Among 9 films that contain hafnium, I looked for one with an ionisation energy of 6.1 eV, within 0.1 eV. I calculated the ionisation energy with PBEsol in Quantum ESPRESSO 7.5, one candidate at a time.

For reference, this table shows the band gap of each candidate from earlier calculations.

```
candidate	crystal structure	film	band gap (eV)
Hf4P4C(100)	I4/mmm	4.5 Å	0.6
Hf2SN2(11-20)	P6_3/mmc	5.3 Å	1.4
Hf3Ge2O10(001)	–	8 Å, Ge at the surface	2.6
RbHfAgTe3(010)	P2_1/m	8.3 Å	1.2
HfSiO4(110)	F-43m	11.7 Å	0.9
HfGeTe4(110)	Cmc2_1	3.8 Å	1.2
HfTiO4(001)	P2/c	10.1 Å	2.3
Hf2Ti2SeO7(100)	–	8 Å, Se at the surface	2.6
Cs2HfS3(010)	P2_1/m	3.9 Å	2.5
```

I chose candidates using a trend from earlier results for films that contain hafnium. Within this group, a larger band gap is mostly accompanied by a higher ionisation energy. I started with RbHfAgTe3(010), whose ionisation energy came out as 4.6 eV. The value lies below the target, so I went on to HfTiO4(001), whose band gap is larger (2.3 eV). It gave 6.1 eV. HfTiO4(001) gives 6.1 eV, close enough to 6.1 eV. In total I needed two runs.